### Locating a crystal with a given electron affinity among films with (111) faces

Using GPAW with r2SCAN, we calculate the electron affinity of 13 films with (111) faces, one at a time, looking for a value of 0.80 eV within 0.10 eV.

Earlier calculations give the mean nearest-neighbour distance of each candidate, as listed in the table below.

```
candidate      crystal structure                    film  mean nearest-neighbour distance (Å)
Mg2Si(111)          antifluorite                  11.0 Å                                 2.71
Rb2SnCl6(111)              Fm-3m                  11.7 Å                                 2.68
Ba2Si(111)          antifluorite                  13.9 Å                                 3.48
Na2S(111)           antifluorite                  15.1 Å                                 2.81
K2Te(111)           antifluorite                  14.3 Å                                 3.52
CdF2(111)               fluorite                  15.6 Å                                 2.33
Mg2Ge(111)          antifluorite                  14.7 Å                                 2.73
CaF2(111)                      –   9 Å, F at the surface                                 2.36
Cs2TeCl6(111)              Fm-3m                  12.0 Å                                 2.80
K2S(111)            antifluorite                  12.7 Å                                 3.20
Ca3Br2F4(111)                  –  9 Å, Br at the surface                                 2.46
Cu2O(111)                  Pn-3m                   4.9 Å                                 1.84
Rb2S(111)           antifluorite                  13.6 Å                                 3.36
```

Among films with (111) faces, a larger mean nearest-neighbour distance has mostly gone with a smaller electron affinity in earlier results. This helps us decide which candidate to try. The first candidate is Cu2O(111), whose electron affinity comes out at 4.33 eV. To bring the value down, we pick a crystal with a larger mean nearest-neighbour distance: K2S(111), at 3.20 Å. This gives 0.77 eV. This is the crystal we were looking for, so the search stops here.